### Finding the share of Ga replaced by In at which GaAlN2 (P3m1) reaches a target lattice parameter c

This search varies the share of Ga replaced by In for GaAlN2 (P3m1) until its lattice parameter c comes within 0.0200 Å of 5.4612 Å. Each run uses r2SCAN in VASP. Runs are possible only at 0, 33.3, 66.7 and 100 %.

A run at 0 % opens the search with 5.0965 Å. The opening run takes an extreme setting. Its value comes out too low, so only the settings on one side stay in play. Next is 33.3 %, which gives 5.1924 Å. The change points the right way but falls short. We continue to 66.7 % and get 5.3139 Å. The result moves closer but still misses the target. A run further on, at 100 %, gives 5.4562 Å. The result is close enough to the target of 5.4612 Å. The search stops here.